### Crystals that contain lithium with a desired Young's modulus

Using SevenNet with SevenNet-l3i5, we screen 11 crystals that contain lithium one by one for a Young's modulus of 73 GPa within 7 GPa.

From earlier calculations, the candidates have the following formation energies:

```
candidate       structure  formation energy (eV/atom)
LiPd              WC type                      -0.437
NaLi3B4O8              P1                      -2.340
Li2Lu         cubic Laves                       0.102
Li6NbAsO8              P2                      -2.072
NaLi2F3              Immm                      -2.862
LiSiBS4               I-4                      -0.718
LiInS2           I4_1/amd                      -0.856
KLiTa2O6             Cmmm                      -2.615
NaLiSc4Au2O8          P-1                      -2.526
CsLiTa2O6          P4/mmm                      -2.456
Li2Al3AuO6           C2/m                      -2.348
```

The choice is guided by earlier results for crystals that contain lithium: those with a higher formation energy mostly have a lower Young's modulus. We start with Li2Al3AuO6, whose Young's modulus comes out as 129 GPa. The value is too high. Li6NbAsO8, with a higher formation energy (-2.072 eV/atom), gives 124 GPa. This is too high, so a crystal with a higher formation energy follows: LiInS2 (-0.856 eV/atom), giving 74 GPa. This crystal fulfils the requirement, and the search is complete after three runs.